At which thickness of a film with (0001) faces does the band gap of Rb3Sb (P6_3/mmc) reach 0.206 eV, within 0.007 eV? Calculations with PBEsol in VASP are used to find it. Calculations are limited to 5.6, 11.1, 16.7 and 22.3 Å.

At 11.1 Å, the result is 0.286 eV. The value is too high, and a single point gives no direction. A second run at 5.6 Å gives 0.352 eV. Wrong direction. The next run, at 22.3 Å, lies on the opposite side and yields 0.205 eV. This is within the tolerance, and the search ends after three runs.